# Thickness of a film with (11-20) faces required for a target band gap in ZnInAsSe (R3m)

At which thickness of a film with (11-20) faces does the band gap of ZnInAsSe (R3m) come to 0.986 eV, within 0.050 eV? Calculations with PBEsol in the unnamed plane-wave code answer this. Calculations can be run only at the following settings: 4.2, 8.3, 12.5 and 16.7 Å.

Starting at 8.3 Å, the calculation gives 1.265 eV. The value is too high, and a single run does not indicate the direction. A second run at 16.7 Å therefore follows, and it gives 0.789 eV. The results at 8.3 Å and 16.7 Å bracket the target. A run at 12.5 Å, between them, gives 0.998 eV. With this result inside the tolerance, the search for 0.986 eV is complete after three runs.